Matching a wanted minimum optical phonon frequency among crystals of space group Imm2

This search runs through 13 crystals of space group Imm2, one PBEsol calculation in the unnamed plane-wave code at a time, until a minimum optical phonon frequency of 136.12 cm⁻¹, within 4.00 cm⁻¹, turns up. Each candidate's bulk modulus comes from earlier calculations and appears in the table below.

```
candidate,bulk modulus (GPa)
Zn4CdTeSe4,58.9
Al2Ga2InN5,180.9
BeHg2S3,69.2
AlGa2AsP2,80.2
Al5SbAs4,67.6
ZrHf2CN2,266.0
TiWO4,87.8
TaNbN2,349.6
Mg2Zn2CdS5,66.0
In5Sb3As2,47.0
Si5Ge4C,92.8
Ge3Sn3N8,195.6
Ga5As2P3,78.3
```

In earlier results for crystals of space group Imm2, candidates whose bulk modulus is higher mostly have a minimum optical phonon frequency that is higher. This guides which one the search tries.

First up is BeHg2S3, yielding 26.83 cm⁻¹. That is too low, so we pick a crystal with a higher bulk modulus: TaNbN2, with 349.6 GPa. It gives 195.75 cm⁻¹. A linear estimate from the last two results points to a bulk modulus near 250.6 GPa. The closest candidate left is ZrHf2CN2, at 266.0 GPa, which yields 136.11 cm⁻¹. That matches the target of 136.12 cm⁻¹, and the search ends after three runs.